The question here is which pressure brings the shear modulus of BAs (zinc blende) to 141.2 GPa, within 0.7 GPa. We answer it with PBEsol calculations in VASP 6.6.1. Results can be obtained for 0, 3, 6, 9 and 12 GPa and nothing in between.

We start at 0 GPa and get 127.8 GPa. The opening run sat at one end of the range of settings, and its value was too low. With only one direction left to explore, we move to 3 GPa, which produces 131.6 GPa. The result moved toward the target without reaching it. A run further on, at 6 GPa, gives 135.1 GPa. Drawing a straight line through the last two results puts the target near 11.2 GPa. We take 12 GPa, the closest setting on offer, and get 141.0 GPa. That is close enough, and the search ends.